Screening crystals of space group R3m for a target elastic constant C44

Using PBEsol in VASP, candidates from 10 crystals of space group R3m are calculated one after another until one has an elastic constant C44 of 131.23 GPa, within 4.00 GPa.

Earlier calculations give the following mean nearest-neighbour distance for the candidates.

```
candidate  mean nearest-neighbour distance (Å)
In4SbP3                                   2.57
Sc2AlGaN4                                 2.14
Al4Sb3P                                   2.55
InBAs2                                    2.22
Ga5As2P3                                  2.38
Cd5TeS4                                   2.55
Al3InP4                                   2.38
AlHgSbSe                                  2.55
AgBiPI                                    2.80
ScAl2GaN4                                 2.08
```

Among crystals of space group R3m, a larger mean nearest-neighbour distance has mostly gone with a lower elastic constant C44 in earlier results, and the choice follows this.

The search starts with In4SbP3, which gives 23.44 GPa. The result falls short, so the search moves to a smaller mean nearest-neighbour distance: Sc2AlGaN4 (2.14 Å) yields 122.16 GPa. The last two results, on a straight line, call for a mean nearest-neighbour distance near 2.10 Å. ScAl2GaN4 comes closest with 2.08 Å and gives 133.18 GPa. That matches the target of 131.23 GPa, so this is the crystal sought. The search ends after three runs.